# Reaching a set density in Ga3InSe4 (P3m1) by changing the biaxial strain in the (0001) plane

The question is at which biaxial strain in the (0001) plane the density of Ga3InSe4 (P3m1) reaches 5.49 g/cm³, within 0.01 g/cm³. We answer it with PBEsol+D3 calculations in GPAW. Only -1.5, -1, -0.5 and 0 % are possible settings for a run here.

Starting from 0 %, we obtain 5.40 g/cm³. We are too low at the moment. We know that stretching a crystal usually lowers its density. That points to -1 %, which gives 5.46 g/cm³.

Fit a straight line to the last two results and the target lands at roughly -1.50 %. At -1.5 %, the nearest setting, we get 5.50 g/cm³. The result matches 5.49 g/cm³ within the tolerance, which ends the search after three runs.